Out of 14 crystals with the Heusler structure, one is sought whose Fermi velocity equals 2.294 ×10⁵ m/s within 0.300 ×10⁵ m/s. The Fermi velocity is computed candidate by candidate with PBEsol in Quantum ESPRESSO. For each candidate, earlier calculations provide the mean nearest-neighbour distance. They are summarised below.

```
candidate  mean nearest-neighbour distance (Å)
LiPd2Ge                                 2.5924
HfCo2Sn                                 2.6711
ZnCo2Ge                                 2.4459
AlCo2Mo                                 2.5202
CuAgPd2                                 2.6551
HfAlNi2                                 2.6073
Li2AgAu                                 2.6643
FeCoPt2                                 2.5864
MnAlFe2                                 2.4257
MgNi2Sb                                 2.6411
HfNi2Sn                                 2.6840
MgZnAg2                                 2.7600
MgNi2Sn                                 2.6372
TiTaMo2                                 2.7375
```

Earlier results for crystals with the Heusler structure show that a larger mean nearest-neighbour distance mostly goes with a higher Fermi velocity. This trend guides the choice of candidates.

The search starts with HfNi2Sn, which gives 4.012 ×10⁵ m/s.

This result is too high. A crystal with a smaller mean nearest-neighbour distance is taken next. This is MgNi2Sn, with a mean nearest-neighbour distance of 2.6372 Å, and it gives 6.584 ×10⁵ m/s.

The result for MgNi2Sn moved away from the target, against the rule of thumb. The mean nearest-neighbour distance is therefore not all that counts. The search goes on. Since the result is too high, a candidate with a smaller mean nearest-neighbour distance is chosen. AlCo2Mo has a mean nearest-neighbour distance of 2.5202 Å and gives 2.247 ×10⁵ m/s.

This crystal meets the target of 2.294 ×10⁵ m/s within the tolerance. Three runs were needed in total.